### Matching a required mean nearest-neighbour distance within crystals of space group I-4m2

Among 9 crystals of space group I-4m2, we look for one whose mean nearest-neighbour distance equals 2.626 Å within 0.030 Å. UPET 0.3.1 calculates the mean nearest-neighbour distance at the PET-OMAD-S+D3(BJ) level for one candidate at a time. The mean atomic mass is known beforehand for each candidate:

```
candidate    mean atomic mass (u)
RbMg2AsSe                   57.59
LuYV2O8                     41.15
In5SbAs2P2                  90.77
SnBiSbSe4                  109.33
B5SbAs2P2                   38.76
Mg3ZnCd4Te8                100.55
Ga5SbAs2P2                  68.22
Al5SbAs2P2                  46.85
AlGa2N3                     34.74
```

Earlier results for crystals of space group I-4m2 show that a higher mean atomic mass mostly goes with a larger mean nearest-neighbour distance. This guides the choice of the next candidate. We start with Al5SbAs2P2, which gives 2.419 Å. To raise the value, we pick a crystal with a higher mean atomic mass, RbMg2AsSe at 57.59 u. It gives 2.643 Å. That result matches the target within the tolerance, and this crystal is the one the search looks for.